The question is which biaxial strain in the (001) plane gives KNbO3 (P4mm) a band gap of 1.806 eV, within 0.007 eV. It is answered by calculations with MS2, carried out in GPAW. All crystal structures were relaxed beforehand with LDA. Calculations are available only at the following settings: 0, +0.75, +1.5 and +2.25 %.

The search begins at 0 %, which gives 1.906 eV. The search proceeds to +0.75 % and obtains 1.857 eV. This follows from the first run, made at the edge of the range, having returned too high a value, which left only one side to explore. A linear estimate from the last two runs puts the target at about +1.53 %. The closest setting available is +1.5 %, and it gives 1.808 eV. That is close enough to 1.806 eV, and no further runs are made. In total three runs were needed.